Which share of In replaced by Pb puts the lattice parameter a of InO (I4/mmm) at 3.9404 Å, allowing 0.0100 Å either way? Runs with r2SCAN+rVV10 in the unnamed plane-wave code provide the answer. Runs were possible at a fixed set of values, namely 0, 5.56, 10 and 25 %.

The search begins at 5.56 %, which gives 3.9167 Å.

The result lies below the target. A second run, at 25 %, is needed to find the direction. It yields 3.9756 Å.

Following a straight line through the last two points leads to about 13.4 %. The nearest setting on offer is 10 %, and it yields 3.9202 Å.

No setting hits the target. The results for 10 % and 25 %, two neighbouring settings, bracket 3.9404 Å. Both miss by more than the tolerance. The nearest is 10 %, which gives 3.9202 Å. Drawing a straight line between the two results puts the target at roughly 15.5 %.